An ionisation energy of 5.21 eV, within 0.06 eV, is the target of this search among 10 films with (100) faces. For each candidate, the ionisation energy is obtained from a separate PBEsol calculation in Quantum ESPRESSO 7.5. Below, each candidate is listed with its band gap from earlier calculations.

```
candidate        crystal structure                    film  band gap (eV)
Zn5TeSe2S2(100)               Imm2                   4.0 Å            1.9
Cs2NbCuSe4(100)               Fddd                   5.7 Å            0.2
CuAgAs2S2(100)              Pmn2_1                   5.7 Å            1.0
MgCd4Se5(100)                I-4m2                   6.4 Å            1.5
Mg3Zn2O5(100)                 C2/m                   8.7 Å            0.2
BaSrH2Cl2(100)                   –  9 Å, Sr at the surface            3.9
Pb5Se3S2(100)               I4/mmm                   4.3 Å            1.6
Cd5Te4Se(100)                I-4m2                   9.1 Å            1.3
ZrTiO4(100)                  I-4m2                   7.8 Å            3.0
Al4GaP5(100)                   I-4                  17.3 Å            0.9
```

Candidates are selected using a trend found in earlier results for films with (100) faces: those with a larger band gap mostly have a higher ionisation energy. A first calculation is made for Cs2NbCuSe4(100), yielding 3.89 eV. This result is below the target, so a crystal with a larger band gap is taken next: Zn5TeSe2S2(100), whose band gap is 1.9 eV. It gives 5.20 eV. This crystal is therefore accepted as the one looked for, and the search is concluded.